The biaxial strain in the (0001) plane is sought at which the strain normal to the plane of SiGe2Sn (P3m1) comes to -0.52 %, to within 0.06 %. Runs use PET-OMat-S with UPET. The answer is limited to the computed settings, which are -1.6, -0.8, +0.8 and +1.6 %.

Starting at -0.8 %, the run gives 0.40 %.
The last result is too high. As a crystal that is stretched in a plane usually gets thinner across it, the next candidate is +1.6 %, whose run gives -0.67 %.
Runs at -0.8 % and +1.6 % bracket the target. A run at +0.8 % gives -0.35 %.
Settings +0.8 % and +1.6 % are adjacent and their results enclose the target of -0.52 %. Neither lies within the tolerance, so the search ends without a match. The nearest result is -0.67 %, from +1.6 %. Interpolating linearly gives about +1.23 %.